## Finding the biaxial strain in the (10-10) plane at which AlIn3O6 (R3) reaches a given band gap

Question: which biaxial strain in the (10-10) plane gives AlIn3O6 (R3) a band gap of 3.680 eV, to within 0.020 eV? Runs with GPAW at the PBE0@PBE level settle it. Prior to these runs, each structure was relaxed with PBE. The calculations are limited to -2.4, -1.2, 0, +1.2 and +2.4 %.

The first run, at 0 %, gives 3.782 eV. Since the value is too high and one run leaves the direction open, we test -1.2 % and get 3.840 eV. A straight line through the last two runs reaches the target near +2.1 %. The nearest available setting, +2.4 %, gives 3.533 eV. A linear estimate from the last two runs puts the target at about +0.7 %, so we run the closest setting, +1.2 %, and get 3.669 eV. The target, 3.680 eV, is met within tolerance, and the search ends.